**Tuning TiGe2O6 (C2) to a wanted volume per atom by varying the strain along [001] under uniaxial stress**

To find the strain along [001] under uniaxial stress that brings the volume per atom of TiGe2O6 (C2) to 15.40 Å³ (within 0.03 Å³), I ran a series of PBEsol calculations with VASP 6.6.1. The choice is limited to -3, -1.5, 0, +1.5 and +3 %, so any answer has to be one of those.

A first calculation at 0 % comes out at 15.23 Å³.
The value so far is too low. Since stretching a crystal usually gives it more volume, the next setting to try is +3 %, and that gives 15.55 Å³.
From the last two results, a straight line hits the target at roughly +1.6 %. The nearest setting, +1.5 %, gives 15.39 Å³.
That meets the target within the tolerance, and the search ends here.